**Searching crystals that contain phosphorus for a chosen cohesive energy**

Among 12 crystals that contain phosphorus, one was sought with a cohesive energy of 3.69 eV/atom, within 0.09 eV/atom. The r2SCAN calculations, run in VASP 6.6.1, took one candidate at a time. The atomic positions and cells came from an earlier relaxation with HSE06. The known mean atomic mass of the candidates is shown in the following table.

| candidate | mean atomic mass (u) |
|---|---|
| ZnSiP2 (P-4m2) | 39 |
| BP (wurtzite) | 21 |
| GaP (zinc blende) | 50 |
| B4AsP3 (Cm) | 26 |
| AlB2SbP2 (P3m1) | 39 |
| B2AsP (Cm) | 32 |
| ZnGeP2 (P-4m2) | 50 |
| ZnInPTe (R3m) | 85 |
| Ga2SbP (P-4m2) | 73 |
| Cu3P (ReO3 type) | 55 |
| Na3P (ReO3 type) | 25 |
| PNO (I2_12_12_1) | 20 |

This rule held for crystals that contain phosphorus in earlier results: those with a higher mean atomic mass mostly had a lower cohesive energy. It shaped the order of the search.

1. The calculation for BP, the first candidate, gave 5.25 eV/atom.
2. The value was too high, pointing to a higher mean atomic mass. The next candidate, GaP with 50 u, gave 3.64 eV/atom.

GaP gave 3.64 eV/atom, close enough to 3.69 eV/atom. In all, two runs were needed.